# Crystals of three elements: selection by transverse speed of sound

Calculations with MACE-MPA-0 in MACE are made for one candidate at a time to find which of 13 crystals of three elements has a transverse speed of sound of 5.2 km/s to within 0.1 km/s. The mean nearest-neighbour distance of each candidate is known from earlier calculations and is listed below.

```json
[
  {"candidate": "Mg5ZnSe6", "structure": "Cmmm", "mean nearest-neighbour distance (Å)": 2.73},
  {"candidate": "Al5Ga3Au4", "structure": "P-43m", "mean nearest-neighbour distance (Å)": 2.63},
  {"candidate": "ScAlO3", "structure": "R-3", "mean nearest-neighbour distance (Å)": 1.93},
  {"candidate": "Cd2Bi2O7", "structure": "Fd-3m", "mean nearest-neighbour distance (Å)": 2.18},
  {"candidate": "VAl3O6", "structure": "R3", "mean nearest-neighbour distance (Å)": 1.89},
  {"candidate": "Zr3Ge3N8", "structure": "R3", "mean nearest-neighbour distance (Å)": 1.91},
  {"candidate": "Ta3NbO8", "structure": "C2/m", "mean nearest-neighbour distance (Å)": 2.01},
  {"candidate": "CsSnCl3", "structure": "cubic perovskite", "mean nearest-neighbour distance (Å)": 3.05},
  {"candidate": "Al4InN5", "structure": "R-3m", "mean nearest-neighbour distance (Å)": 2.08},
  {"candidate": "Zn2TeSe", "structure": "P2", "mean nearest-neighbour distance (Å)": 2.57},
  {"candidate": "TiV7O16", "structure": "P1", "mean nearest-neighbour distance (Å)": 1.84},
  {"candidate": "HfTiS4", "structure": "Cmmm", "mean nearest-neighbour distance (Å)": 2.45},
  {"candidate": "Y4Bi3Sb", "structure": "Pm-3m", "mean nearest-neighbour distance (Å)": 3.16}
]
```

Among crystals of three elements, a larger mean nearest-neighbour distance has mostly gone with a lower transverse speed of sound in earlier results, and the search uses this to choose the next candidate. Zn2TeSe is calculated first and gives 2.1 km/s. This is too low, so a crystal with a smaller mean nearest-neighbour distance is next: VAl3O6, with 1.89 Å. It gives 5.2 km/s. The value agrees with 5.2 km/s within tolerance, which identifies this crystal as the one being searched for.